**Tuning the band gap of Ga8Se5S3 (P3m1) by biaxial strain in the (0001) plane**

The biaxial strain in the (0001) plane that brings the band gap of Ga8Se5S3 (P3m1) to 1.000 eV ± 0.020 eV is sought, using LDA in SIESTA 5.4.2. Geometries come from an earlier relaxation with r2SCAN+D3(BJ). Calculations can be set up at -1, -0.5, 0, +0.5 and +1 % and at no other settings.

At +1 %, the result is 0.782 eV. The opening run at the end of the available range fell short of the target. With one side excluded, 0 % is tried next. It gives 1.010 eV. That meets the target within the tolerance. The search stops here after two runs.